Finding the biaxial strain in the (0001) plane at which ZrMoN2 (P-3m1) reaches a target mean nearest-neighbour distance

The goal is a mean nearest-neighbour distance of 2.218 Å for ZrMoN2 (P-3m1), within 0.001 Å, by adjusting the biaxial strain in the (0001) plane. The runs below were done with PBEsol in GPAW 26.7.0. Runs can be set up at 0, +0.5, +1 and +1.5 %, but not at any setting other than these.

I started at 0 %, which gives 2.204 Å. So far the result is too low, and because stretching a crystal usually moves its atoms apart, the search moves to +0.5 %. That run gives 2.209 Å. A straight line through the last two runs reaches the target at about +1.40 %. The nearest available setting is +1.5 %, which gives 2.218 Å. That counts as a match for the target, and the search is finished after three runs.